At which biaxial strain in the (100) plane does the mean nearest-neighbour distance of Ga2AsP (P-4m2) come to 2.451 Å, within 0.001 Å? This question is addressed by PW91 calculations performed with SIESTA. Runs are available exclusively at -0.5, 0, +0.5 and +1 %, and no intermediate settings were examined.

The first calculation, at 0 %, gives 2.443 Å. The present value is too low. Because stretching a crystal usually moves its atoms apart, the appropriate next setting is +0.5 %, and this yields 2.447 Å.

A linear estimate from the two latest runs gives approximately +1.00 %. Running at the nearest available setting, +1 %, yields 2.451 Å. The result agrees with 2.451 Å to within the tolerance, so the search ends here, after three runs in total.

All calculations are summarised in the following table, in chronological order.

| strain (%) | mean nearest-neighbour distance (Å) |
|---|---|
| 0 | 2.443 |
| 0.5 | 2.447 |
| 1 | 2.451 |